# Screening crystals of space group Cm for a set band gap

Using r2SCAN in VASP 6.6.1, we calculate the band gap of 8 crystals of space group Cm, one at a time, until we find one at 1.753 eV within 0.050 eV.

We already know the mean atomic mass of all candidates, as the following table shows.

| candidate | mean atomic mass (u) |
|---|---|
| HfSnS3O | 68.23 |
| Ti2TaVO8 | 37.97 |
| CoNi2RhRu | 76.06 |
| NbPdW2Si5 | 78.60 |
| ScGe2SbTe5 | 105.55 |
| Li2AsPS6 | 31.21 |
| CdSiO3 | 37.70 |
| AlGaIn3AsP4 | 64.00 |

Earlier results show that, for crystals of space group Cm, the band gap is mostly smaller where the mean atomic mass is higher. This is the rule we use to pick candidates.

1. We begin with Ti2TaVO8, which gives 0.647 eV.
2. That is too low, so next we take a crystal with a lower mean atomic mass: Li2AsPS6, whose mean atomic mass is 31.21 u. It gives 1.764 eV.

This crystal matches the target of 1.753 eV, so the search ends after two runs.